# Searching crystals that contain aluminium for a given Fermi velocity

So we have 9 crystals that contain aluminium to pick from. Target Fermi velocity: 5.61 ×10⁵ m/s, tolerance 0.20 ×10⁵ m/s. Calculations are OFR2 in VASP, one crystal at a time.

First, the volume per atom of each candidate. These come from earlier calculations.

| candidate | structure | volume per atom (Å³) |
|---|---|---|
| AlRu | CsCl type | 13.185 |
| TiAl3 | Cu3Au type | 15.330 |
| Li2AlPd | F-43m | 13.881 |
| Ti2AlC | R-3m | 13.793 |
| TaAl3 | I4/mmm | 15.511 |
| Zr2TiAl | P4/mmm | 19.544 |
| Hf2AlC | R-3m | 16.302 |
| AlBSbAs | R3m | 21.076 |
| Li2AlPt | F-43m | 13.565 |

Earlier results on crystals that contain aluminium tell us something. Volumes per atom and Fermi velocities mostly move in opposite directions there. A larger volume per atom points to a lower Fermi velocity. That guides the search. We start with Li2AlPt. Its Fermi velocity comes out at 8.62 ×10⁵ m/s. Too high. So next we want a larger volume per atom. That's Hf2AlC, at 16.302 Å³. It gives 5.59 ×10⁵ m/s. That matches 5.61 ×10⁵ m/s. This is the one. It took two runs.